I searched for the biaxial strain in the (0001) plane that gives Hf4SeS7 (P3m1) a volume per atom of 21.3 Å³, accepting a deviation of 0.1 Å³. All runs used PBE+D3(BJ) with VASP 6.6.1. Runs are possible at -2.25, -1.5, -0.75 and 0 % and at no other settings.

At 0 %, the calculation gives 21.9 Å³. At this point the result is too high. It is known that stretching a crystal usually gives it more volume, so the search moves to -1.5 %. This gives 21.4 Å³. With the result inside the tolerance, the search stops at this point.